Let me now determine at which pressure the lattice parameter b of TaNb3N4 (P2_1/m) equals 4.353 Å to within 0.002 Å. I calculate it with SevenNet-l3i5, running SevenNet. Keep in mind that the only settings I am able to compute are 0, 3, 6 and 12 GPa.

To start, I take 0 GPa and get 4.362 Å. So far the result is too high, and I know that pressure usually shortens the lattice parameters. That points me to 3 GPa. It gives 4.352 Å. The result lies within the tolerance of the target, so I am done after two runs. Interpolating between the runs, I would expect exactly 4.353 Å at about 2.70 GPa.